Finding the biaxial strain in the (10-10) plane that gives TaMo2N3 (P-3m1) its wanted mean nearest-neighbour distance

This search targets a mean nearest-neighbour distance of 2.192 Å, within 0.001 Å, for TaMo2N3 (P-3m1). The variable is the biaxial strain in the (10-10) plane, and PET-OMat-S calculations in UPET 0.3.1 supply each value. We restrict the runs to -1.5, -0.75, 0, +0.75 and +1.5 %, and no intermediate settings are computed.

At 0 %, the first calculation yields 2.195 Å.
The search now has a value that is too high. Because stretching a crystal usually moves its atoms apart, it turns to -1.5 %, and this run produces 2.180 Å.
Since the runs at -1.5 % and 0 % bracket the target, we try -0.75 %, which lies between them, and obtain 2.188 Å.
No available setting meets the target. The target of 2.192 Å lies between the results for -0.75 % and 0 %, which are neighbours, and 0 % comes closest with 2.195 Å. Linear interpolation between them places the target near -0.32 %.